We are looking for a crystal among 10 point defects in crystals that contain indium whose gap between filled and empty levels is 0.65 eV to within 0.06 eV. The gap between filled and empty levels is calculated for one candidate after another, using HSE06 in the unnamed code. We begin with what earlier calculations tell us: the distance to the site's neighbours of every candidate, shown in the table below.

| candidate | crystal structure | defect | mean distance to neighbours (Å) |
|---|---|---|---|
| Al4In3As7 | R3m | P-doped, cell of 42 atoms | 2.4331 |
| InHgPSe | R3m | 7.69% Ga | 2.4263 |
| GaInO3 | P6_3/mmc | 25% Al | 1.8892 |
| In5AgSe4S4 | P-42m | Zr-doped, cell of 28 atoms | 2.4930 |
| GaInCuAgTe4 | I-4 | 20% Hg | 2.8045 |
| AgInTe2 | I-42d | Bi-doped, cell of 32 atoms | 2.9143 |
| Mg2InSbN4 | Pmn2_1 | Na-doped, cell of 64 atoms | 2.3031 |
| In4CdP4S | R3m | Al-doped, cell of 40 atoms | 2.4127 |
| InCuSiSe4 | I-4 | Al-doped, cell of 35 atoms | 2.3886 |
| In4CuAg3Te8 | P-4 | As-doped, cell of 32 atoms | 2.5568 |

Earlier results for point defects in crystals that contain indium show that those with a larger distance to the site's neighbours mostly have a smaller gap between filled and empty levels. We used this to guide our choice of candidates.

First we calculate GaInO3 with 25% Al, which gives 3.33 eV.

This is too high, so we next take a crystal with a larger distance to the site's neighbours: As-doped In4CuAg3Te8, whose distance to the site's neighbours is 2.5568 Å. It gives 0.00 eV.

From a linear estimate based on the last two results, a distance to the site's neighbours of about 2.4265 Å should reach the target. The best match left is InHgPSe with 7.69% Ga, at 2.4263 Å, which gives 0.62 eV.

So this is the crystal that was sought, and the search ends at this point.